**Screening sheets that contain aluminium for a wanted electron affinity**

Among 13 sheets that contain aluminium, one with an electron affinity of 2.454 eV (tolerance 0.100 eV) is sought. Each candidate is calculated in turn with PBEsol in VASP. From earlier calculations, the candidates have the following mean nearest-neighbour distances.

| candidate | mean nearest-neighbour distance (Å) |
|---|---|
| AlPS4 | 2.10 |
| Al6Se5S | 2.40 |
| AlBN2 | 1.53 |
| AlClO | 2.01 |
| ZnAl2S4 | 2.26 |
| AlCoP2S6 | 2.13 |
| AlB3N4 | 1.50 |
| MgAl2Se4 | 2.40 |
| AlP | 2.26 |
| AlN | 1.80 |
| AlFeP2S6 | 2.14 |
| Al2PBr | 2.47 |
| AlBAs2 | 2.06 |

Guide: for sheets that contain aluminium, earlier results show a larger electron affinity mostly where the mean nearest-neighbour distance is larger.

First: ZnAl2S4, giving 3.600 eV. Too high, hence AlN, with mean nearest-neighbour distance 1.80 Å, which is smaller. It gives 2.439 eV. So this crystal is the one sought.